The task is to find a crystal among 14 crystals that contain tin whose band gap is 1.50 eV. A deviation of 0.10 eV is allowed. We calculate one candidate after another with LDA in Quantum ESPRESSO 7.5. The atomic positions and cells had already been relaxed with PBE.

Each candidate comes with a known mean atomic mass. Here are the values.

| candidate | structure | mean atomic mass (u) |
|---|---|---|
| SrCaSnPbO6 | Cm | 55 |
| Ge7Sn3 | R3m | 86 |
| ZrSnPb2O6 | R3m | 72 |
| Ba2TiSnO6 | Pmm2 | 54 |
| Zn6SnPbO2 | Fm-3m | 75 |
| CsSnPbBr5 | Fmmm | 107 |
| Y2GeSnO7 | Cm | 44 |
| Ti2SnPbSe6 | P4/mmm | 90 |
| Cu3Au2PdSn2 | Pm | 116 |
| TiSn3O8 | C222 | 44 |
| SiGeSn2 | P3m1 | 85 |
| K2SnCl6 | Fm-3m | 46 |
| HfSi2SnO8 | Cm | 40 |
| WSnO5 | I4mm | 55 |

We know something about crystals that contain tin from earlier results. When their mean atomic mass rises, their band gap mostly falls. So a candidate with a higher mean atomic mass likely has a smaller band gap. The first candidate is TiSn3O8. Its band gap comes out as 2.25 eV. This is too high. So we pick a crystal with a higher mean atomic mass: SrCaSnPbO6, with 55 u. It gives 0.89 eV. This is too low. So we pick a crystal with a lower mean atomic mass: K2SnCl6, with 46 u. It gives 2.17 eV. A linear estimate from the last two results points to a mean atomic mass near 51 u. The closest remaining candidate is Ba2TiSnO6 (54 u). The result is 1.54 eV. This is the crystal we were looking for. The search stops here.